# Finding a given minimum direct gap among crystals of two elements

The question is which of 13 crystals of two elements has a minimum direct gap of 6.15 eV, within 0.20 eV. The minimum direct gap is calculated with GAM in VASP 6.6.1, one candidate at a time.

Earlier calculations give the mean nearest-neighbour distance of each candidate, as listed in the table below.

| candidate | mean nearest-neighbour distance (Å) |
|---|---|
| MgO2 (Pa-3) | 1.690 |
| GeO2 (I-42d) | 1.755 |
| SnO2 (I-42d) | 1.964 |
| Sc2Se3 (C2/m) | 2.668 |
| SiO2 (P3_221) | 1.610 |
| BeTe (zinc blende) | 2.484 |
| CO2 (I-42d) | 1.391 |
| Y2O3 (P-3m1) | 2.287 |
| SbO2 (C2/c) | 2.005 |
| Sc2O3 (C2/m) | 2.047 |
| Sc2S3 (C2/m) | 2.517 |
| YP5 (P2_1/m) | 2.271 |
| WO3 (P4/nmm) | 1.809 |

Among crystals of two elements, a larger mean nearest-neighbour distance has generally gone together with a smaller minimum direct gap in earlier results, which helps to decide which candidate to try.

The calculation for BeTe, the first candidate, yields a minimum direct gap of 3.24 eV. The value is too low, which points to a smaller mean nearest-neighbour distance. The next choice, SnO2 at 1.964 Å, yields 2.34 eV. Contrary to the rule of thumb, SnO2 took the result further from the target, which shows that the mean nearest-neighbour distance does not decide the matter alone. The search goes on. As the result is too low, the search moves to a smaller mean nearest-neighbour distance and takes CO2 (1.391 Å), which comes out at 8.46 eV. A straight line through the last two results puts the target at a mean nearest-neighbour distance of about 1.607 Å. Of the candidates left, SiO2 comes nearest, at 1.610 Å, and gives 6.07 eV. The value is close enough to the target of 6.15 eV, so the search ends with this crystal.